**Finding the biaxial strain in the (0001) plane at which Al3NiAg (P3m1) reaches a given density**

In this exercise we look for the biaxial strain in the (0001) plane at which Al3NiAg (P3m1) has a density of 5.150 g/cm³, within 0.020 g/cm³. The calculations are done with r2SCAN+rVV10 in the unnamed code. In this exercise the calculations can be carried out only at the settings 0, +1.2, +2.4 and +3.6 %, so the answer must be chosen from among these values.

A first calculation at 0 % yields 5.353 g/cm³. At this stage the value is too high. It is known that stretching a crystal usually lowers its density, and so the setting +1.2 % should bring the value closer to the target. The run gives 5.252 g/cm³. A linear estimate from the last two points puts the target at roughly +2.4 %, so the next run is at +2.4 %, the nearest setting we can use. It yields 5.151 g/cm³. This falls within the tolerance, and with it the search ends after three runs in all.

To close the exercise, the table below summarizes each run in the sequence in which it was made.

| strain (%) | density (g/cm³) |
|---|---|
| 0 | 5.353 |
| 1.2 | 5.252 |
| 2.4 | 5.151 |